Volume per atom of Y3Sc4N7 (Cm) as a function of biaxial strain in the (001) plane

This section describes a search for the biaxial strain in the (001) plane that brings the volume per atom of Y3Sc4N7 (Cm) to 12.482 Å³, within 0.030 Å³. All runs use r2SCAN in VASP. The set of admissible settings is restricted to -3, -2, -1 and 0 %.

The first run, at −1 %, gives 12.673 Å³.

At this stage the result is too high. It is known that stretching a crystal usually gives it more volume. The search therefore moves to −2 %, where the calculated value is 12.480 Å³.

This result is within the tolerance, and the search ends after two runs.

The setting at which the value would equal 12.482 Å³ exactly is, by interpolation, about −1.99 %.